Determination of the biaxial strain in the (110) plane at which SrCaNi8Sn4 (I422) reaches a specified volume per atom

This entry records the search for the biaxial strain in the (110) plane at which the volume per atom of SrCaNi8Sn4 (I422) reaches 16.487 Å³, within 0.010 Å³. Each run is a PBEsol calculation performed in VASP. Calculations are available only at the following settings: 0, +0.8, +1.6 and +2.4 %.

At 0 %, the initial calculation yields 16.326 Å³. So far the result is too low. It is known that stretching a crystal usually gives it more volume. The search therefore moves to +0.8 %, which yields 16.404 Å³. Linear estimation from the two latest results suggests a setting of about +1.65 %. The nearest one available, +1.6 %, returns 16.488 Å³. This meets the target: at +1.6 % the value is 16.488 Å³, after three runs in total.

Each of the preceding runs appears below, listed in the order of calculation.

| strain (%) | volume per atom (Å³) |
|---|---|
| 0 | 16.326 |
| 0.8 | 16.404 |
| 1.6 | 16.488 |